**A crystal with a target volume per atom among crystals with the rock-salt structure**

Among 11 crystals with the rock-salt structure, the aim is one with a volume per atom of 18.3 Å³, within 1.0 Å³. Candidates are calculated one after another with PBE+D4 in VASP. Below is the mean atomic mass of each candidate, which is already known.

```
candidate,mean atomic mass (u)
BiSb,165.37
NaBr,51.45
CdO,64.20
GaAs,72.32
BiSe,143.98
GaSe,74.35
CsBr,106.41
MgO,20.15
CsI,129.91
BaTe,132.47
CaS,36.07
```

For crystals with the rock-salt structure, earlier results show a larger volume per atom mostly in those with a higher mean atomic mass. The search follows this.

1. CdO comes first. The calculation gives 13.3 Å³.
2. Too low. I moved to a higher mean atomic mass with GaSe (74.35 u), which gives 20.1 Å³.
3. The last two results give a linear estimate of about 71.66 u for the mean atomic mass. Among the remaining candidates, GaAs is nearest at 72.32 u. It gives 18.7 Å³.

This is the crystal I was looking for, so the search ends here.